Which of 8 crystals of space group I-4 has a band gap of 0.47 eV, within 0.10 eV? To answer this, candidates are calculated one after another using r2SCANh in VASP 6.6.1. Prior to these calculations, all structures had been relaxed using PBEsol. For each candidate, the mean atomic mass is available in advance, as follows.

```
candidate,mean atomic mass (u)
GaCdSbS4,61.73
GaAgHg2Te4,136.15
ZrHf2TiO8,52.01
LiGaHg2Te4,123.53
GaCuHg2Te4,130.61
BaSrHfTiO6,54.73
AlInCu2Se4,73.10
GaCdBiS4,74.19
```

For crystals of space group I-4, previous results indicate that the band gap is mostly smaller where the mean atomic mass is higher, and the search makes use of this. Starting with GaCdBiS4 gives a band gap of 2.10 eV. Since the result is above the target, LiGaHg2Te4 is chosen next for its higher mean atomic mass of 123.53 u. Its result is 1.34 eV. The result lies above the target. The next choice, GaAgHg2Te4, has a higher mean atomic mass of 136.15 u and gives 0.52 eV. This crystal is therefore the one being looked for.